**LiAl (Fd-3m): setting the volume per atom by adjusting the strain along [110] under uniaxial stress**

The aim was a volume per atom of 16.06 Å³ for LiAl (Fd-3m), within 0.02 Å³, by adjusting the strain along [110] under uniaxial stress. All runs were r2SCAN calculations in the unnamed plane-wave code. The set-up only allows runs at -2, -1, 0, +1 and +2 %, so I can't check any intermediate values.

The first run, at 0 %, gave 15.96 Å³. Because stretching a crystal usually gives it more volume, a value that is too low tells you which side of the range to search. I therefore went to +2 % and got 16.16 Å³.

Fitting a straight line to the last two runs points to about +1.0 %. The run at +1 %, as close to that as the settings allow, gave 16.06 Å³. That falls within the tolerance, so no further runs were needed.